Among 10 crystals that contain hafnium, a crystal is sought whose formation energy equals -2.3850 eV/atom, within 0.0600 eV/atom. Each candidate is calculated in turn with LDA in SIESTA. Known from earlier calculations, the mean nearest-neighbour distance of the candidates is as follows.

```json
[
  {"candidate": "ZrHfTiS6 (R3)", "mean nearest-neighbour distance (Å)": 2.4436},
  {"candidate": "ZrHf2Ti2N5 (Imm2)", "mean nearest-neighbour distance (Å)": 2.1711},
  {"candidate": "HfSnPb2O6 (P4/mmm)", "mean nearest-neighbour distance (Å)": 2.1992},
  {"candidate": "ZrHfC2 (P4/mmm)", "mean nearest-neighbour distance (Å)": 2.3040},
  {"candidate": "Hf2ZnGeO6 (R3)", "mean nearest-neighbour distance (Å)": 2.0430},
  {"candidate": "HfTaSe4 (C2/m)", "mean nearest-neighbour distance (Å)": 2.5990},
  {"candidate": "HfCl (R-3m)", "mean nearest-neighbour distance (Å)": 2.5652},
  {"candidate": "Hf4CN (Cmmm)", "mean nearest-neighbour distance (Å)": 2.2125},
  {"candidate": "Zr2Hf3N5 (R-3m)", "mean nearest-neighbour distance (Å)": 2.2370},
  {"candidate": "HfTaC2 (P4/mmm)", "mean nearest-neighbour distance (Å)": 2.2412}
]
```

Guided by earlier results for crystals that contain hafnium, in which a larger mean nearest-neighbour distance mostly came with a higher formation energy, the search picks its candidates accordingly.

As a starting point, HfSnPb2O6 is calculated, giving a formation energy of -2.2779 eV/atom. Too high a result leads to ZrHf2Ti2N5, a candidate with a smaller mean nearest-neighbour distance (2.1711 Å). The calculation gives -2.3879 eV/atom. This crystal is therefore the one sought, and the search ends.